We looked for the shear strain between [0001] and [1-100] that brings the Fermi velocity of TaPbSe2 (P-6m2) to 4.943 ×10⁵ m/s (tolerance 0.005 ×10⁵ m/s), calculating with PBE in GPAW. We can carry out calculations at 0, +2.25, +4.5 and +6.75 %, and at no other settings.

At +6.75 % the result is 4.855 ×10⁵ m/s.

Starting from an extreme setting gave a value below the target. That leaves only the settings on one side, and +4.5 % comes next, at 4.905 ×10⁵ m/s.

The last two points, joined by a straight line, meet the target at about +2.8 %. We used +2.25 %, the nearest setting, which gives 4.941 ×10⁵ m/s.

Close enough to 4.943 ×10⁵ m/s, so the search is complete.